## Tuning the mean nearest-neighbour distance of ScS (rock salt) by share of S replaced by N

For ScS (rock salt), the question was at which share of S replaced by N its mean nearest-neighbour distance would equal 2.4158 Å, to within 0.0200 Å. Runs with PET-OMAD-S in UPET 0.3.1 were made to answer it. Runs were possible at 0, 25, 50, 75 and 100 % and at no intermediate or further settings.

The search began at 0 %, which gave 2.5725 Å. Since the first run was at the limit of the range and gave too high a value, every remaining candidate lay on one side of it. The following run used 50 % and returned 2.4117 Å. The search was therefore finished, having reached 2.4158 Å within the tolerance. According to an interpolation between the runs, exactly 2.4158 Å corresponded to about 48.7 %.